Question: which thickness of a film with (10-11) faces gives Sb (R-3m) a mean nearest-neighbour distance of 2.966 Å, within 0.001 Å? It is answered by runs with PBE in Quantum ESPRESSO. At settings other than 3.6, 7.2, 10.8 and 14.4 Å, no runs are possible.

Starting at 14.4 Å, the result is 2.960 Å. Result of the first run: too low, at an extreme setting. That leaves the settings on one side only. Next: 7.2 Å, which gives 2.969 Å. Since the target falls between the values at 7.2 Å and 14.4 Å, 10.8 Å is tried, giving 2.966 Å. That result is close enough to the target of 2.966 Å, and the search stops after three runs.